Exercise: screening crystals that contain platinum by elastic constant C11

Which of 16 crystals that contain platinum has an elastic constant C11 of 202.04 GPa, within 8.00 GPa? The elastic constant C11 is calculated with PET-OMat-S in UPET, one candidate at a time. The table below lists the formation energy for each candidate, taken from earlier calculations.

| candidate | formation energy (eV/atom) |
|---|---|
| PtBi (NiAs type) | -0.2647 |
| TiFeCoPt (P4mm) | -0.3655 |
| Zn3Ni3AuPt (P-4m2) | -0.2214 |
| Ga2CuPt4Re (R-3m) | -0.1099 |
| Al4CoPtRu2 (P4/mmm) | -0.7534 |
| Al6NiPt (P-6m2) | -0.4091 |
| Pd3Pt5 (I4/mmm) | -0.0447 |
| Al6CoAg4Pt (P4/mmm) | -0.2661 |
| Fe2CoPt5 (P4/mmm) | -0.1980 |
| CoNi9Pt2 (P4/mmm) | -0.0432 |
| Ni2PdPt (R3m) | 0.0131 |
| NbInPt (half-Heusler) | -0.3998 |
| CoCu2Pt (P4mm) | -0.0120 |
| MnNi2Pt (R-3m) | -0.0217 |
| LiInPtPb (F-43m) | -0.3242 |
| Be12Pt (I4/mmm) | -0.1257 |

Among crystals that contain platinum, a higher formation energy mostly goes with a higher elastic constant C11, according to earlier results. This helps us choose the next candidate.

1. Starting with Be12Pt, we find an elastic constant C11 of 298.47 GPa.
2. Since the value is too high, we look for a lower formation energy. TiFeCoPt, at -0.3655 eV/atom, gives 163.18 GPa.
3. Drawing a straight line through the last two points, we expect the target near a formation energy of -0.2966 eV/atom. The closest remaining candidate is LiInPtPb, at -0.3242 eV/atom, which yields 70.81 GPa.
4. The result for LiInPtPb moved away from the target, against the rule of thumb. So the formation energy is not all that counts, and we continue. We are below the target, so we move to Fe2CoPt5, with a higher formation energy of -0.1980 eV/atom. Its result is 336.52 GPa.
5. From a straight line through the last two results we estimate a formation energy of -0.2619 eV/atom. The nearest candidate left is PtBi, with -0.2647 eV/atom, giving 140.89 GPa.
6. The value falls short, which points to a crystal with a higher formation energy. For Zn3Ni3AuPt (formation energy -0.2214 eV/atom) the calculation yields 196.75 GPa.

This crystal meets the requirement, and we stop here after six runs.